Identifying a crystal with a prescribed elastic constant C33 among crystals that contain calcium

To find a crystal among 14 crystals that contain calcium whose elastic constant C33 equals 210 GPa within 10 GPa, we calculated the elastic constant C33 candidate by candidate using MACE-MPA-0 in MACE.

The candidates and their formation energy, taken from earlier calculations, are summarised in the following table.

```
candidate	structure	formation energy (eV/atom)
Ca8ZnCdO10	R-3m	-2.73
CaAg4Sb2	R-3m	-0.28
CaAg4As2	R-3m	-0.29
BaCaC2O6	R-3m	-2.43
CaZrAl2O6	P4/mmm	-3.03
Ca8Sb4H2O	I4/mmm	-1.26
CaAg4Bi2	R-3m	-0.18
RbCaInP2	P-4m2	-0.54
CaHgSnSe3	P-6	-0.61
CaZnO2	I4_1/amd	-2.24
CaGdCuO4	I4mm	-2.35
Ca2TiGeO6	R3	-2.82
Ca2TiRuO6	P4/mmm	-2.53
KCa4AsO3	P-6m2	-1.98
```

Earlier results for crystals that contain calcium show that those with a higher formation energy mostly have a lower elastic constant C33, and this trend guided the choice among the candidates.

The initial calculation, for CaHgSnSe3, gives 25 GPa. This is below the target, so we turned to a crystal with a lower formation energy, namely BaCaC2O6 (-2.43 eV/atom), which gives 62 GPa. The value falls short of the target, and we therefore selected CaZrAl2O6, whose formation energy of -3.03 eV/atom is lower. Its calculation gives 357 GPa. A straight line through the last two results puts the target at a formation energy of about -2.73 eV/atom. Of those left, Ca8ZnCdO10 comes nearest (-2.73 eV/atom), and it gives 215 GPa. This crystal is therefore the one sought, and the search ended after four runs.